**Tuning the volume per atom of Li4PCl (R-3m) by biaxial strain in the (0001) plane**

Goal: find the biaxial strain in the (0001) plane at which the volume per atom of Li4PCl (R-3m) equals 16.900 Å³ to within 0.070 Å³. Method: PET-OMat-S calculations in UPET. Runs can be done at -4.5, -3, -1.5 and 0 %, and at no other setting.

Run 1 is at 0 % and gives 18.372 Å³. The next run uses -1.5 % and gives 17.881 Å³. This choice follows from two facts: the value so far is too high, and stretching a crystal usually gives it more volume.

A linear estimate from the last two runs puts the target near -4.5 %. We use the closest available setting, -4.5 %. It gives 16.894 Å³. The value is close enough to the target of 16.900 Å³, so no further run is needed.